### Density of MoSeS (P-6m2) as a function of strain along [0001] under uniaxial stress

The aim was to find the strain along [0001] under uniaxial stress at which the density of MoSeS (P-6m2) reached 6.27 g/cm³, within 0.01 g/cm³. This was answered with PBE+D3(BJ) calculations in VASP 6.6.1. Runs were possible only at the following settings: -1, -0.5, 0, +0.5 and +1 %.

The run at 0 % came first and gave 6.21 g/cm³. So far the value had been too low. It is known that stretching a crystal usually lowers its density. On that basis -1 % was chosen next, and it gave 6.27 g/cm³. The value lay within the tolerance, which ended the search.